To find the pressure at which the mean nearest-neighbour distance of HfTi2NbSi4 (Pmmm) is 2.598 Å, within 0.001 Å, I ran a series of calculations with PET-OMAD-S in UPET 0.3.1. Runs are possible only at 0, 2.5, 5 and 7.5 GPa, so that is the set of settings to choose from.

The first setting was 0 GPa, with a result of 2.604 Å. The value so far was too high, and since pressure usually brings the atoms closer together, the next setting had to lie on the side that corrects this. I chose 5 GPa, which gave 2.591 Å. A straight line through the last two runs reaches the target at about 2.3 GPa, and the nearest setting available is 2.5 GPa, which gave 2.598 Å. Since this lies within the tolerance, the search was complete after three runs.